## Setting the biaxial strain in the (110) plane for a given volume per atom of WO3 (P4/nmm)

It is to be determined at which biaxial strain in the (110) plane a volume per atom of 13.48 Å³ ± 0.04 Å³ is obtained for WO3 (P4/nmm). PBE calculations are run in ABINIT for this. Runs can be performed at the following settings only: -3, -2, -1 and 0 %.

A starting run at 0 % yields 14.27 Å³.
It is known that stretching a crystal usually gives it more volume. With the current value too high, the search was therefore moved to -2 %, which gave 13.73 Å³.
Linear estimation from the last two runs points to about -2.9 %, so -3 % is used as the nearest setting. This yields 13.47 Å³.
The target of 13.48 Å³ is reached within the tolerance. No further settings were tried.